**Finding the thickness of a film with (11-20) faces that gives GaAlSb2 (P3m1) a chosen ionisation energy**

Using BLYP+D3 in SIESTA, we search for the thickness of a film with (11-20) faces at which the ionisation energy of GaAlSb2 (P3m1) comes to 4.42 eV, allowing a deviation of 0.02 eV. The calculations cover only the settings 4.4, 6.6, 8.8 and 11 Å.

We start the search at 8.8 Å, which gives 4.51 eV. The value exceeds the target, and one point alone gives no direction. We therefore run at 6.6 Å and find 4.62 eV.

Since the last change leads the wrong way, the next run goes to 11 Å on the other side. It yields 4.43 eV. The result is close enough to the target of 4.42 eV, so no further run is needed.